Which of the gallium-doped crystals has the maximum gap near the Fermi level I was after

To find which of 13 gallium-doped crystals reaches a maximum gap near the Fermi level of 0.71 eV (within 0.10 eV), I ran PBE in VASP on one candidate after another. Here is the change in volume per atom for each candidate, taken from earlier calculations:

```
candidate,crystal structure,defect,change in volume (%)
Sc2AlInN4,C2/m,"Ga-doped, cell of 32 atoms",0.730
MgZn2O3,Imm2,"Ga-doped, cell of 30 atoms",0.810
Mg2Zn3O5,Cm,"Ga-doped, cell of 30 atoms",0.885
Na2ZnGeO4,C2/m,"Ga-doped, cell of 32 atoms",1.863
Ge3N4,I-43d,"Ga-doped, cell of 28 atoms",0.897
Si3GeO8,P1,"Ga-doped, cell of 24 atoms",2.332
SiGeO4,I-4,"Ga-doped, +2.25% biaxial strain in the (001) plane, cell of 24 atoms",3.014
ZnSiN2,R3m,"Ga-doped, −1% biaxial strain in the (0001) plane, cell of 28 atoms",-0.304
ZnCdSnO4,Pmma,"Ga-doped, cell of 28 atoms",-1.945
VCoSi,half-Heusler,"Ga-doped, cell of 24 atoms",0.944
ZnHgS2,P3m1,"Ga-doped, cell of 36 atoms",1.334
Mg5Zn3O8,C2/m,"Ga-doped, cell of 32 atoms",1.617
BaMgMnO3,Imm2,"Ga-doped, cell of 36 atoms",0.628
```

In earlier results for gallium-doped crystals, the ones with a larger change in volume per atom mostly had a larger maximum gap near the Fermi level, which is what I used here. I began with Ga-doped Ge3N4. Its maximum gap near the Fermi level comes out at 1.48 eV. With the value too high, the next candidate is Ga-doped ZnSiN2, with a smaller change in volume per atom (-0.304 %). It yields 0.84 eV. This is too high, so a crystal with a smaller change in volume per atom is next: Ga-doped ZnCdSnO4, with -1.945 %. It gives 0.75 eV. This crystal is the one I was searching for.